This search goes through 10 films that contain oxygen to find one with a band gap of 2.977 eV, within 0.200 eV. The band gap is calculated with r2SCAN in the unnamed code, one candidate at a time. Earlier calculations give the mean nearest-neighbour distance of each candidate, listed in the table below.

| candidate | crystal structure | film | mean nearest-neighbour distance (Å) |
|---|---|---|---|
| SrCu2O3(100) | Pmmn | 9.9 Å | 1.989 |
| AlGaO3(010) | Cc | 8.4 Å | 1.724 |
| Cs2CuAuO2(010) | C2/m | 5.8 Å | 2.190 |
| TiO2(001) | Pnma | 13.6 Å | 1.832 |
| Sr2AlO4(001) | I4/mmm | 12.4 Å | 2.092 |
| HfNbO4(010) | Pmmn | 3.6 Å | 1.973 |
| ThHfSi2O8(100) | I-4m2 | 6.9 Å | 1.726 |
| W3SeO5(110) | – | 10 Å, Se at the surface | 2.024 |
| SiGeO4(100) | Cmmm | 9.2 Å | 1.763 |
| TaAlO4(010) | Pbcn | 11.3 Å | 1.833 |

Earlier results for films that contain oxygen show that those with a larger mean nearest-neighbour distance mostly have a smaller band gap. We can use this to guide the choice. To start, we calculate Cs2CuAuO2(010) and obtain 1.184 eV. Because the result is too low, we choose W3SeO5(110), whose mean nearest-neighbour distance of 2.024 Å is smaller. Its result is 0.000 eV. Here W3SeO5(110) breaks the rule of thumb, since its result lies further from the target. This shows that mean nearest-neighbour distance is not everything, so we keep searching. Because the result is too low, we choose ThHfSi2O8(100), whose mean nearest-neighbour distance of 1.726 Å is smaller. Its result is 4.596 eV. Using a straight line through the two latest results, the estimate is a mean nearest-neighbour distance of about 1.831 Å. Of the candidates left, TiO2(001) (1.832 Å) is closest, and its result is 3.081 eV. That value is close enough to the target of 2.977 eV, and this crystal is the one the search was after. It took four runs.